We want to know the biaxial strain in the (001) plane for which the minimum direct gap of SrBiO3 (P2_1/c) comes to 1.31 eV within 0.01 eV. Calculations with r2SCAN, carried out in GPAW 26.7.0, will tell us. You are limited to the settings 0, +1.5, +3 and +4.5 %, and no runs can be made at values in between.

At 0 %, where we start, the calculation gives 1.42 eV.

Since the first run already sat at an end of the range and came out too high, the search can only move the other way. +1.5 % gives 1.31 eV.

The result is within the accepted tolerance, so we can stop.